BaCaNb2O6 (P4/mmm): density against biaxial strain in the (110) plane

We look for the biaxial strain in the (110) plane that brings the density of BaCaNb2O6 (P4/mmm) to 5.622 g/cm³. A deviation of 0.009 g/cm³ is allowed. The method is PET-OMat-S, in UPET. Runs are possible only at -1.5, -0.75, 0, +0.75 and +1.5 %.

Start at 0 %. The result is 5.533 g/cm³. The value so far is too low. We know that stretching a crystal usually lowers its density. So the next setting is -1.5 %. It gives 5.625 g/cm³. This meets the target 5.622 g/cm³. No further runs are needed.